**Target density of states near the Fermi level for Pt (fcc): search over pressure**

This search targets a density of states near the Fermi level of 1.861 states/eV per atom, within 0.005 states/eV per atom, for Pt (fcc), varying the pressure. All runs use PBE in CP2K. Runs can be performed at 0, 2.5, 5 and 10 GPa, and at no other setting.

The first run, at 0 GPa, gives 1.887 states/eV per atom.

The first run used the extreme setting at one end of the available range, and its value was already too high. Only settings on one side of it could therefore bring the value down, and the next run used 2.5 GPa, which gave 1.861 states/eV per atom.

The deviation from the target is within the tolerance. The search therefore ends.